Search over pressure for a target volume per atom of Ti (fcc)

For Ti (fcc), I searched for the pressure that brings the volume per atom to 16.83 Å³ ± 0.08 Å³. All runs used r2SCAN in the unnamed plane-wave code. Only the settings 0, 4, 8 and 12 GPa are open to me for calculations.

At 12 GPa, the first result was 15.83 Å³.

So far the result is too low. It is known that pressure lowers the volume per atom. On that basis I continued with 8 GPa, which gave 16.28 Å³.

From a straight line through the last two runs I expected the target near 3.1 GPa. The run at 4 GPa, the nearest setting, gave 16.79 Å³.

The result lies within the tolerance of the target, so no further runs are needed.